# Minimum direct gap as a criterion for choosing among films that contain gallium

For 17 films that contain gallium, the minimum direct gap is not yet known. The crystal that reaches 0.6 eV, within 0.1 eV, is located by calculating the candidates successively with r2SCAN in the unnamed plane-wave code.

Earlier calculations provide the mean nearest-neighbour distance for every candidate. These values are given in the following table.

```
candidate,crystal structure,film,mean nearest-neighbour distance (Å)
Al2Ga2AsP3(010),Cm,7.9 Å,2.343
Ga2In3As3P2(11-20),R3m,8.2 Å,2.467
GaInF6(11-20),R-3,10.3 Å,1.883
GaInBiAs(11-20),R3m,11.0 Å,2.565
TaGaO4(010),P2/c,16.7 Å,1.904
AlGa4As5(11-20),R3m,6.0 Å,2.438
Ga2BiSb(11-20),R3m,9.0 Å,2.672
Al3GaP2N2(11-20),P3m1,7.0 Å,2.014
Al5GaN6(10-10),P31m,4.7 Å,1.822
GaN(110),zinc blende,9.5 Å,1.902
GaInO3(0001),R-3,4.7 Å,1.987
GaInS3(11-20),R3c,9.5 Å,2.315
Ga2CO(11-20),R3m,4.9 Å,1.895
ZnGaAgSe3(010),Cm,6.0 Å,2.409
AlGa2SbAs2(11-20),P3m1,8.2 Å,2.469
GaIn4P5(11-20),R3m,6.1 Å,2.474
AlGa2In2Sb5(11-20),R3m,6.8 Å,2.705
```

For films that contain gallium, previous results indicate that the minimum direct gap is mostly smaller where the mean nearest-neighbour distance is larger. The choice of the next candidate is based on this trend.

GaN(110) is calculated first and gives 2.0 eV. This is too high, so a crystal with a larger mean nearest-neighbour distance is taken next: GaInS3(11-20), whose mean nearest-neighbour distance is 2.315 Å. It gives 1.5 eV. As the result exceeds the target, the next candidate should have a larger mean nearest-neighbour distance. GaInBiAs(11-20), with 2.565 Å, gives 0.6 eV. Its value lies within the tolerance, and this crystal is accordingly the one that was sought. The search required three runs.